### Adjusting biaxial strain in the (0001) plane to reach a chosen density in TaFeS4 (P-6m2)

For TaFeS4 (P-6m2), the density depends on the biaxial strain in the (0001) plane. Runs with rev-vdW-DF2 in VASP find the biaxial strain in the (0001) plane that gives 5.585 g/cm³, within 0.020 g/cm³. Only the settings 0, +1.5, +3 and +4.5 % can be computed.

At 0 %, the first run gives 5.704 g/cm³. The value is too high. We know that stretching a crystal usually lowers its density. So we move to +1.5 %. The result is 5.583 g/cm³. The result is close enough to the target. No further run is needed. An interpolation between runs gives about +1.48 % for exactly 5.585 g/cm³.